Here I looked for the share of Br replaced by Cl that gives Sc2PBr3 (P4/mmm) a lattice parameter c of 5.315 Å, allowing a deviation of 0.020 Å. All runs used PBE in GPAW. One thing to be aware of is that the setting cannot be varied freely. Runs are possible at 0, 33.3, 66.7 and 100 % and at no other values.

I started at 66.7 %, which gives 5.005 Å. This is below the target. With only one point it is not clear in which direction to move, so I tried 33.3 % next, which gives 5.172 Å.

The last two points, joined by a straight line, hit the target at about 5 %. The nearest setting to that is 0 %, which comes out at 5.316 Å. That meets the target: at 0 % the value is 5.316 Å, close enough to 5.315 Å. It took three runs in all.